### Choosing from crystals that contain hafnium on the basis of shear modulus

The task is to find, among 11 crystals that contain hafnium, one with a shear modulus of 173.8 GPa to within 6.0 GPa. Candidates are calculated one by one with PET-OMat-S in UPET.

The table below lists the volume per atom for each candidate, taken from earlier calculations.

| candidate | volume per atom (Å³) |
|---|---|
| MgHfSe3 (R-3) | 24.315 |
| HfVSi8C10 (Cm) | 11.124 |
| LaHfTaO6 (P312) | 14.533 |
| Hf3W5N8 (Pmm2) | 10.690 |
| ZrHf3Si6Ge2 (C2) | 16.800 |
| HfCrN2 (P-6) | 10.703 |
| Hf2Nb4C5 (C2) | 12.791 |
| ZrHf2TaN4 (Cmmm) | 11.512 |
| HfTiCN (P4/mmm) | 11.170 |
| HfV2O6 (C222) | 20.685 |
| HfWSi (P3m1) | 17.979 |

In earlier results for crystals that contain hafnium, those with a larger volume per atom have mostly shown a lower shear modulus. The search makes use of this.

The search begins with LaHfTaO6, which gives 55.6 GPa. The value lies below the target, so Hf3W5N8, whose volume per atom of 10.690 Å³ is smaller, is calculated next, giving 170.7 GPa. This crystal meets the target within the tolerance and is the one sought, found after two runs.